Adjusting the strain along [11-20] under uniaxial stress to set the uniaxial stress of In3SbAs2 (P3m1)

We sought the strain along [11-20] under uniaxial stress at which In3SbAs2 (P3m1) had a uniaxial stress of 0.819 GPa, within 0.080 GPa, and answered the question with PET-OMat-S in UPET 0.3.1. Only the settings -1.5, -0.75, +0.75 and +1.5 % were open to calculation.

The first run, at -1.5 %, gave -0.856 GPa. The value obtained so far was too low. Since more stretching needs more tensile stress, the next run used -0.75 %, which gave -0.431 GPa.

A straight line through the last two runs reached the target at about +1.46 %. The nearest available setting was +1.5 %, which gave 0.769 GPa. This lay within the tolerance of the target, and the search ended there after three runs.